Which biaxial strain in the (0001) plane gives Ga3InSe2S2 (P3m1) a band gap of 1.10 eV, to within 0.02 eV? This is determined by calculations with PBE+D3(BJ) in GPAW 26.7.0. Only the settings -2.25, -1.5, -0.75 and 0 % are available for runs.

At 0 %, the result is 0.94 eV. Because the first run sat at the edge of the range and its value was too low, the search can only move in one direction. -0.75 % is next and yields 1.10 eV. That meets the target of 1.10 eV. Search complete.